Target for this series: a band gap of 1.684 eV for Al2GaInN4 (Cm), within 0.004 eV, by adjusting the biaxial strain in the (001) plane. Calculations are done with PBEsol in Quantum ESPRESSO. Only the settings -2, -1, 0, +1 and +2 % were available for the calculations.

The first run, at 0 %, gave 1.668 eV. The value falls short of the target, and one run alone does not indicate the direction. A second run at +1 % gave 1.651 eV. A straight line through the last two runs reaches the target at about −0.9 %. The nearest available setting, −1 %, gave 1.682 eV. This result falls within the accepted tolerance around the target of 1.684 eV. No further setting was tested.